To find out at which pressure the bulk modulus of TiSi2 (Fddd) equals 191.64 GPa to within 3.00 GPa, a series of PET-OMAD-S calculations was run in UPET. Only the settings 0, 4, 8 and 12 GPa were available for the runs.

Starting at 0 GPa, the calculation returns 138.23 GPa.

A value below the target was obtained in the first run, which used a setting at one end of the range. The search is therefore continued on the one remaining side, with 4 GPa. The result is 155.99 GPa.

A linear estimate from the last two runs puts the target near 12.0 GPa, so I chose the nearest available setting, 12 GPa, where the result is 192.08 GPa.

This value is sufficiently close to the target, and so no further runs were needed.

The table below lists all of the runs described above, in the order in which they were carried out.

```
pressure (GPa)  bulk modulus (GPa)
0                           138.23
4                           155.99
12                          192.08
```